The target is an energy above the undeformed crystal of 12 meV/atom for BN (wurtzite), within 1 meV/atom, and the setting to be found is the uniaxial strain along z. All runs use PBEsol in the unnamed code. Only the settings -3, -2.4, -1.8, -1.2 and -0.6 % can be used for the calculations.

We start at -1.8 %, which gives 6 meV/atom.

So far the result is too low. It is known that the energy rises as the crystal is deformed further, and this points to -3 % as the next setting. That run gives 18 meV/atom.

Because the target lies between the values found at -3 % and -1.8 %, the setting -2.4 % in between is tried. It gives 12 meV/atom.

That is within the accepted range of the target, so the search finishes here.